We searched for the strain along [11-20] under uniaxial stress that gave Li2CuN (P3m1) a volume per atom of 10.873 Å³, within 0.010 Å³. The calculations used PBEsol in VASP. Runs were possible only at 0, +1.5, +3 and +4.5 %.

The search began at 0 %, which gave 10.683 Å³. We had a value that was too low. The physics was clear: stretching a crystal usually gives it more volume. So +3 % came next. Its result was 10.872 Å³. This lay within the tolerance of the target, so we stopped.